We next determine the biaxial strain in the (100) plane that gives NbGaPb2O6 (P4/mmm) a minimum direct gap of 1.17 eV, within 0.01 eV, through a series of PBEsol calculations in VASP. Runs are available at -0.5, 0, +0.5 and +1 % and at no other settings.

Our first calculation was done at 0 %. It yields 1.13 eV. The value lies below the target. With only one point we cannot tell the direction, so we tried +1 % next and obtained 1.22 eV. The linear estimate based on the last two runs is about +0.44 %. Running at +0.5 %, the nearest setting on offer, gives 1.17 eV. That result lies within the tolerance, and no further runs were needed. The search took three runs in total.